# Searching crystals of space group I-42m for a chosen minimum direct gap

This search runs through 9 crystals of space group I-42m, one HSE06@PBE calculation in GPAW at a time, until a minimum direct gap of 3.305 eV, within 0.070 eV, turns up. The atomic positions and cell shapes are relaxed beforehand with PBE. For each candidate, the table lists the mean atomic mass, which is known beforehand.

| candidate | mean atomic mass (u) |
|---|---|
| Mg2ZnCdS4 | 44.33 |
| KLaSn2O6 | 51.14 |
| Rb3NbS4 | 59.69 |
| AgIO4 | 49.79 |
| Rb3NbO8 | 39.78 |
| Be3CdO4 | 25.43 |
| GaInTl2Se4 | 113.65 |
| KAg2PS4 | 51.76 |
| Li3PS4 | 22.50 |

Earlier data on crystals of space group I-42m suggest that the mean atomic mass and the minimum direct gap move apart: a higher mean atomic mass mostly comes with a smaller minimum direct gap. The choice of candidates follows this.

We begin with KAg2PS4, which gives 3.152 eV. To raise the value, we try AgIO4, with a mean atomic mass of 49.79 u, which is lower. It returns 2.900 eV. Here the rule of thumb fails: AgIO4 lands further from the target, and the mean atomic mass proves only a rough guide. The search continues. To raise the value, we try Rb3NbO8, with a mean atomic mass of 39.78 u, which is lower. It returns 5.245 eV. Since the value lies above the target, we choose Mg2ZnCdS4 for its higher mean atomic mass, 44.33 u. Its result is 3.278 eV. This crystal fits the target, and the search finishes after four runs.